Suppose we want a crystal with an elastic constant C12 of 22.00 GPa, give or take 4.00 GPa, among 10 crystals of space group R3m. We calculate the elastic constant C12 of the candidates one by one with MACE-MPA-0, using MACE.

We begin with what earlier calculations tell us: the mean nearest-neighbour distance of every candidate, shown in the table below.

```json
[
  {"candidate": "Si6SnPb", "mean nearest-neighbour distance (Å)": 2.461},
  {"candidate": "B5P4N", "mean nearest-neighbour distance (Å)": 1.839},
  {"candidate": "Ge4TeSe3", "mean nearest-neighbour distance (Å)": 2.688},
  {"candidate": "EuGdO2", "mean nearest-neighbour distance (Å)": 2.296},
  {"candidate": "Al6InSb5P2", "mean nearest-neighbour distance (Å)": 2.574},
  {"candidate": "Ni2PdPt", "mean nearest-neighbour distance (Å)": 2.540},
  {"candidate": "RbLuAsI", "mean nearest-neighbour distance (Å)": 3.065},
  {"candidate": "Ga5As2P2N", "mean nearest-neighbour distance (Å)": 2.284},
  {"candidate": "Sc2Hf3C4N", "mean nearest-neighbour distance (Å)": 2.291},
  {"candidate": "Ti7TaC4", "mean nearest-neighbour distance (Å)": 2.104}
]
```

Earlier results for crystals of space group R3m show that those with a larger mean nearest-neighbour distance mostly have a lower elastic constant C12. We used this to guide our choice of candidates.

1. The calculation for B5P4N, the first candidate, gives 129.09 GPa.
2. This is too high, so we next take a crystal with a larger mean nearest-neighbour distance: Ni2PdPt, whose mean nearest-neighbour distance is 2.540 Å. It gives 157.51 GPa.
3. Against the rule of thumb, Ni2PdPt takes us further from the target. The mean nearest-neighbour distance is clearly not the whole story, but the search goes on. We need to bring the value down, so the next crystal should have a larger mean nearest-neighbour distance. We pick RbLuAsI (3.065 Å) and get 21.09 GPa.

This crystal is therefore the one we set out to find, with 22.00 GPa as the target, and no further candidates needed checking.